### Screening of crystals that contain aluminium with respect to transverse speed of sound

For a set of 10 crystals that contain aluminium, a candidate with a transverse speed of sound of 3.2 km/s, within 0.1 km/s, was sought. The calculations were performed with UPET 0.3.1 and PET-MAD-S 1.6, one candidate at a time.

The following table lists the candidates together with their mean nearest-neighbour distance, taken from earlier calculations.

```
candidate            mean nearest-neighbour distance (Å)
Sc2AlGa3N6 (P3m1)                                   2.12
Ta3Al3C5 (P6_3/mmc)                                 2.08
Hf6AlSiC4 (P-6m2)                                   2.36
Al5Ga3Sb4As4 (Pm)                                   2.53
AlIn5P6 (P3m1)                                      2.50
AlIr7 (Fm-3m)                                       2.71
AlGa5As3P3 (Pm)                                     2.40
GaAlN2 (R-3m)                                       2.05
Al3CuAg (P3m1)                                      2.52
YAl3 (Cu3Au type)                                   3.01
```

Candidates were selected with the help of earlier results for crystals that contain aluminium, which show that a larger mean nearest-neighbour distance mostly coincides with a lower transverse speed of sound. The first candidate was GaAlN2, for which a transverse speed of sound of 5.4 km/s was obtained. A crystal with a larger mean nearest-neighbour distance was required, since the result was too high. For AlIr7, with 2.71 Å, the calculation yielded 2.8 km/s. A straight line through the last two results put the target at a mean nearest-neighbour distance of about 2.61 Å. Of the candidates left, Al5Ga3Sb4As4 came nearest, at 2.53 Å, and gave 2.7 km/s. The value for Al5Ga3Sb4As4 runs against the assumed trend and lies further from the target, which shows that more than the mean nearest-neighbour distance is involved. Further candidates were considered. Since the value fell short of the target, Hf6AlSiC4, with a smaller mean nearest-neighbour distance of 2.36 Å, was calculated next, yielding 3.2 km/s. With this value, the crystal sought was found, and no further candidates were examined.